Which of 14 crystals that contain selenium has a band gap of 0.22 eV, within 0.05 eV? We calculate the band gap one candidate at a time with revPBE in SIESTA 5.4.2.

Earlier calculations give the formation energy for each candidate, as the table lists.

| candidate | structure | formation energy (eV/atom) |
|---|---|---|
| Ge3TeSeS | Imm2 | −0.199 |
| Na2Li2SeS3 | P3m1 | −0.876 |
| Ga4TeSe2S | Cm | −0.457 |
| Sn2SeS | Pmm2 | −0.428 |
| Cd2TeSe | P3m1 | −0.538 |
| Sn3TeSeS | Imm2 | −0.395 |
| CdPbSe2 | R-3m | −0.560 |
| Pb2SeS | P3m1 | −0.587 |
| Hg5Te2Se2S | R3m | −0.345 |
| Cd4TeSeS2 | Cm | −0.592 |
| AuBiTeSe | R3m | −0.053 |
| Ga2CdSe4 | I-4 | −0.658 |
| GaInCdSe4 | I-4 | −0.642 |
| Pb3TeSeS | Imm2 | −0.554 |

The choice follows a trend from earlier results for crystals that contain selenium: where the formation energy is higher, the band gap is mostly smaller.

Our first calculation, for Hg5Te2Se2S, yields a band gap of 0.00 eV.

We are below the target and move to a lower formation energy: Sn2SeS, at −0.428 eV/atom, yields 0.00 eV.

The result is too low, so we move to a crystal with a lower formation energy: Cd2TeSe, with −0.538 eV/atom. It gives 0.26 eV.

With this result the crystal matches 0.22 eV, and the search stops after three runs.